## Dependence of the basal-plane lattice thermal conductivity at 300 K of KMgF3 (cubic perovskite) on the biaxial strain in the (001) plane

The question here is which biaxial strain in the (001) plane gives KMgF3 (cubic perovskite) a basal-plane lattice thermal conductivity at 300 K of 6.66 W/(m K), within 0.10 W/(m K). It is answered by a series of PET-OMat-S calculations in UPET. Calculations are available only at the settings -1.6, -0.8, +0.8 and +1.6 %.

At -1.6 %, the first calculation yields 6.92 W/(m K).

First run: extreme setting, value too high. Only the settings on one side remain, so -0.8 % comes next. Result: 6.38 W/(m K). No setting satisfies the tolerance in this case. The results for -1.6 % and -0.8 %, which are neighbours among the available settings, bracket the target of 6.66 W/(m K) without either coming close enough. The best of them is -1.6 %, with 6.92 W/(m K). On a straight line between the two results, the target corresponds to about -1.21 %.